### Matching a target mean nearest-neighbour distance among crystals that contain oxygen

Which of 14 crystals that contain oxygen has a mean nearest-neighbour distance of 2.25 Å, within 0.02 Å? The mean nearest-neighbour distance is calculated with MACE-MPA-0 in MACE, one candidate at a time.

Each candidate's mean atomic mass is known beforehand:

```
candidate           mean atomic mass (u)
LiPb2BiO6 (P4/mmm)                  72.6
YNbZn2O6 (Cc)                       40.9
Fe3P2O10 (C2/m)                     26.0
ScAsO4 (I4_1/amd)                   30.6
SrBiO3 (P2_1/c)                     68.9
Sr5Sb3O12 (P-1)                     49.8
Ba3Ti2SnO9 (Amm2)                   51.4
LaTaO4 (Cmc2_1)                     64.0
KLaScHfO6 (F-43m)                   49.7
KTlO (C2/m)                         86.5
ScBO3 (Pmmn)                        20.8
V4Mn3PbO12 (Im-3)                   38.4
Sr2TiSnO6 (I4/m)                    43.8
LaMgAlO4 (Aem2)                     36.3
```

For crystals that contain oxygen, earlier results suggest that mean atomic mass and mean nearest-neighbour distance rise together: a higher mean atomic mass usually means a larger mean nearest-neighbour distance. This is how the candidates are chosen. We start with V4Mn3PbO12. Its mean nearest-neighbour distance comes out as 2.02 Å. The result is too low. We move to a crystal with a higher mean atomic mass, Ba3Ti2SnO9 (51.4 u), which gives 2.15 Å. Through the last two results a straight line suggests a mean atomic mass near 61.4 u. LaTaO4, at 64.0 u, is the nearest of the remaining candidates and gives 2.04 Å. For LaTaO4 the value went the wrong way. This shows that mean atomic mass is only a rough guide, and the search continues. Since the value lies below the target, we take KTlO, whose mean atomic mass is higher at 86.5 u. Its result is 2.49 Å. The linear estimate from the last two results is a mean atomic mass of about 74.5 u. The closest remaining candidate is LiPb2BiO6 (72.6 u). It gives 2.29 Å. A linear estimate through the last two points gives a mean atomic mass of about 69.8 u. The remaining crystal closest to that is SrBiO3, at 68.9 u. It comes out at 2.25 Å. The result is within the tolerance. This is the crystal we were searching for.